## Searching films with (11-20) faces for a chosen surface energy

This search goes through 10 films with (11-20) faces, calculating one surface energy at a time with PET-MAD-S 1.6+D3(BJ) in UPET, until one comes within 0.020 J/m² of 0.764 J/m².

The mean nearest-neighbour distance of each candidate is known from earlier calculations and is listed below.

| candidate | crystal structure | film | mean nearest-neighbour distance (Å) |
|---|---|---|---|
| Zn4CdSe5(11-20) | R3m | 6.1 Å | 2.416 |
| HgCdTe2(11-20) | R3m | 4.7 Å | 2.758 |
| K5Br2Cl3(11-20) | R-3m | 9.0 Å | 3.079 |
| Zn3Se2S(11-20) | P3m1 | 6.0 Å | 2.332 |
| InAlSb2(11-20) | R3m | 6.8 Å | 2.686 |
| Al3Ga2As5(11-20) | R3m | 4.1 Å | 2.395 |
| In5As2P3(11-20) | R3m | 4.2 Å | 2.524 |
| Al4GaSb5(11-20) | R3m | 4.4 Å | 2.613 |
| GaInP2(11-20) | P3m1 | 6.0 Å | 2.378 |
| Zn2Cd3Se2S3(11-20) | R3m | 6.1 Å | 2.396 |

Among films with (11-20) faces, earlier results suggest that the surface energy is mostly lower when the mean nearest-neighbour distance is larger. The search makes use of this trend.

A first calculation for In5As2P3(11-20) gives 0.660 J/m².

That is too low. Moving to a smaller mean nearest-neighbour distance, we take GaInP2(11-20), whose mean nearest-neighbour distance is 2.378 Å. Its result is 0.850 J/m².

The linear estimate from the last two results is a mean nearest-neighbour distance of about 2.444 Å. The closest remaining candidate is Zn4CdSe5(11-20), with 2.416 Å, and it yields 0.571 J/m².

The value falls short of the target, so we go to a smaller mean nearest-neighbour distance. For Al3Ga2As5(11-20) (mean nearest-neighbour distance 2.395 Å), the result is 0.765 J/m².

This crystal is the one we were looking for, so the search ends after four runs.